## Crystals that contain aluminium screened for a given elastic constant C11

Among 9 crystals that contain aluminium, we looked for a crystal with an elastic constant C11 of 102 GPa, within 9 GPa. Each candidate was calculated separately with PET-OMat-S in UPET.

The table below gives the formation energy for each candidate, taken from calculations made earlier.

| candidate | formation energy (eV/atom) |
|---|---|
| AlCoCu (P3m1) | -0.03 |
| Al3Ga4As7 (R3m) | -0.40 |
| Hf4Al2CN (P-3m1) | -0.92 |
| AlMo2N3 (R32) | -0.51 |
| Al2Co5Pt (R-3m) | -0.25 |
| Al7Ag (Fm-3m) | 0.01 |
| Al4NiPd (P4/mmm) | -0.45 |
| Al7Ag (R-3m) | -0.01 |
| V2AlC (R3m) | -0.54 |

Among crystals that contain aluminium, earlier results indicated that the elastic constant C11 was mostly lower where the formation energy was higher. The search was guided by this. The first candidate was Al2Co5Pt, whose elastic constant C11 came out at 305 GPa. Because the last result was too high, Al7Ag (Fm-3m), with a higher formation energy of 0.01 eV/atom, was calculated next and gave 101 GPa. That result matched 102 GPa within the tolerance, so the search stopped after two runs.